Target: a formation energy of −0.763 eV/atom, within 0.040 eV/atom, from a pool of 13 crystals that contain gallium. Each run covers one candidate, using r2SCAN+D3(BJ) in VASP. For each candidate, the mean nearest-neighbour distance from earlier calculations is as follows.

| candidate | mean nearest-neighbour distance (Å) |
|---|---|
| Al4Ga2In2Te3Se5 (Pm) | 2.51 |
| Ga7InSe8 (Cm) | 2.46 |
| Ga2CuSiO6 (P-6m2) | 1.80 |
| NbGaSe2S2 (Pm) | 2.40 |
| Ga8Te3Se3S2 (Pm) | 2.45 |
| GaB2PN2 (P3m1) | 1.72 |
| Al2Ga6TeSe7 (P3m1) | 2.46 |
| ZnGa2SnO6 (P-6m2) | 1.97 |
| Ga2Se5 (C2/m) | 2.42 |
| GaAlN2 (Cmmm) | 1.88 |
| GaInSe2 (P4/mmm) | 2.82 |
| GaIn3Se4 (P3m1) | 2.60 |
| Al7GaTe3Se3S2 (Pm) | 2.46 |

Earlier results for crystals that contain gallium show that those with a larger mean nearest-neighbour distance mostly have a higher formation energy. This guides the choice of candidates.

1. The first candidate is Ga2Se5, with a formation energy of −0.463 eV/atom.
2. Too high. Moving to a smaller mean nearest-neighbour distance, we try ZnGa2SnO6 (1.97 Å) and get −1.583 eV/atom.
3. A linear estimate based on the last two results gives a mean nearest-neighbour distance of about 2.30 Å. Of the remaining crystals, NbGaSe2S2 is closest at 2.40 Å, and its result is −0.783 eV/atom.

With this result, the crystal that was looked for is found after three runs.